# Finding the strain along [100] under uniaxial stress that gives NiAuSn (I4/mmm) a specified uniaxial stress

At which strain along [100] under uniaxial stress does the uniaxial stress of NiAuSn (I4/mmm) come to -1.5 GPa, within 0.2 GPa? Calculations with r2SCAN+rVV10, carried out in the unnamed code, are used to answer this. A run may be performed at each of the settings -1.5, -0.75, +0.75 and +1.5 %, but at no other setting.

The first run, at -0.75 %, gives -0.8 GPa. It is known that more stretching needs more tensile stress. As the value so far is too high, the next setting lies on the side this indicates, and the run at -1.5 % gives -1.5 GPa. This lies within the tolerance of the target value, and no further runs are needed.